This section searches 13 crystals that contain aluminium for a density of 2.91 g/cm³, with a tolerance of 0.20 g/cm³. Each candidate is calculated in turn with SCAN using GPAW. Each candidate's mean atomic mass is known in advance and appears in the following table.

```
candidate       structure  mean atomic mass (u)
Al2Ir        antifluorite                    82
AlGa3SbP3            P3m1                    56
AlN             rock salt                    20
AlCuHg2Se4            I-4                   101
Al2Au        antifluorite                    84
AlGa5As4P2           Pmm2                    61
Al2SbAs              P3m1                    63
Al3GaP4             P-43m                    34
AlCo3          Cu3Au type                    51
AlNi            CsCl type                    43
LiAlSe2             I-42d                    48
Li2Al2TeSe3            C2                    54
ZrAlCu2           Heusler                    61
```

The choice of candidates is guided by earlier results for crystals that contain aluminium, in which a higher mean atomic mass mostly coincides with a higher density.

The search starts with AlCuHg2Se4, whose density comes out as 6.70 g/cm³. This result is too high, so the next candidate has a lower mean atomic mass: AlGa3SbP3, with 56 u. It gives 4.17 g/cm³. A straight line through the previous two results reaches the target at a mean atomic mass of about 34 u. Calculating Al3GaP4, the closest remaining candidate at 34 u, gives 2.78 g/cm³. This crystal matches the target 2.91 g/cm³, so the search stops here after three runs.